## Searching among crystals that contain lithium for a crystal with a chosen Debye temperature

Calculations at the PET-OMat-S level in UPET 0.3.1 are used here to find, one by one, which of 12 crystals that contain lithium has a Debye temperature of 634 K, within 20 K.

The mean atomic mass is already known for each candidate and is listed below.

```
candidate            mean atomic mass (u)
Li2CdSiGe2 (R3m)                     49.9
NaLiMgMn3O8 (R3m)                    24.8
SrLiAl2InP4 (P-42m)                  43.0
LiLa2ZnIn2 (P-6m2)                   96.6
LiYGe (P6_3mc)                       56.2
Li3AuCl4 (I4/mmm)                    44.9
LiInTe2 (I-42d)                      94.2
Li5HfP3 (C2/c)                       34.0
NaLiNbO2 (Cm)                        31.0
Li2CrCoO4 (C2/m)                     23.6
Li2AlGaO4 (C2/m)                     21.8
Li8Se3S (Pm-3m)                      27.0
```

Guiding the choice is a rule from earlier results for crystals that contain lithium: as mean atomic mass rises, Debye temperature mostly falls.

1. The first candidate is Li5HfP3, with a Debye temperature of 397 K.
2. The value lies below the target. A candidate with a lower mean atomic mass is needed. Li2AlGaO4, at 21.8 u, gives 703 K.
3. Next, NaLiMgMn3O8 is chosen, since its mean atomic mass of 24.8 u lies nearest to the 24.6 u given by a straight line through the last two results. It gives 548 K.
4. Since the result is too low, Li2CrCoO4 is chosen next for its lower mean atomic mass of 23.6 u, and it gives 631 K.

Here the result is within the tolerance around the target 634 K, so this is the crystal sought.